The question now is which of 9 crystals of two elements has a band gap of 7.3 eV, to within 0.3 eV. I calculate the band gap with WC+SOC in Elk 10.4.9, one candidate at a time. I should add that the structures themselves were relaxed earlier with PBEsol, not with the method used for these values. The table below lists the mean atomic mass of each candidate, which is already known.

| candidate | mean atomic mass (u) |
|---|---|
| SrF2 (fluorite) | 42 |
| FeSn (P6/mmm) | 87 |
| RhTe (wurtzite) | 115 |
| IrSn (P6/mmm) | 155 |
| MgF2 (fluorite) | 21 |
| RhTe (zinc blende) | 115 |
| CaF2 (fluorite) | 26 |
| MgTe (zinc blende) | 76 |
| BaF2 (fluorite) | 58 |

For crystals of two elements, I know from earlier results that the band gap mostly falls as the mean atomic mass rises. Where I need a smaller band gap, I pick a candidate whose mean atomic mass is higher.

The first candidate is BaF2. It gives 6.9 eV.

The value falls short, so I look for a lower mean atomic mass and pick CaF2, at 26 u. Its result is 7.3 eV.

That meets the target 7.3 eV within the tolerance, so the search ends with this crystal.